MACE-MPA-0 calculations in MACE, one candidate at a time, are used to find which of 11 crystals that contain oxygen has a mean nearest-neighbour distance of 2.51 Å to within 0.02 Å. Candidates with their known mean atomic mass:

```
candidate           mean atomic mass (u)
Zr3TiO8 (Immm)                        37
Ca2TaSbO6 (P4/mmm)                    48
SrZrSO2 (P4/mmm)                      49
NbV2MoO8 (Pmmm)                       35
NiPdH4S2O10 (P-1)                     22
NaCu7O4 (C2/m)                        44
KHf2AlO6 (Fm-3m)                      52
BaSrCuTeO2 (P4mm)                     75
Mg4Zn3O7 (Cm)                         29
Pr2O3 (P-3m1)                         66
GaCuO2 (P4/mmm)                       41
```

Among crystals that contain oxygen, a higher mean atomic mass has mostly gone with a larger mean nearest-neighbour distance in earlier results. The search uses this to pick candidates.

The search starts at Pr2O3, which gives a mean nearest-neighbour distance of 2.42 Å.

To bring the value up, BaSrCuTeO2 is chosen for its higher mean atomic mass (75 u). Result: 2.51 Å.

This crystal is the one that was looked for, and the search ends.